### Finding the biaxial strain in the (001) plane that sets the strain normal to the plane of GaInSeS (Pmn2_1)

At which biaxial strain in the (001) plane does the strain normal to the plane of GaInSeS (Pmn2_1) reach -0.24 %, within 0.06 %? r2SCAN calculations in VASP 6.6.1 are used to find out. Runs are available only at -2, -1, +1 and +2 %.

We begin at -2 % and obtain 0.66 %. The last result is too high. Given that a crystal that is stretched in a plane usually gets thinner across it, the search continues with +1 %. The result there is -0.28 %. The value falls inside the tolerance, and the search ends here. Between the runs, the interpolated setting for exactly -0.24 % is about +0.87 %.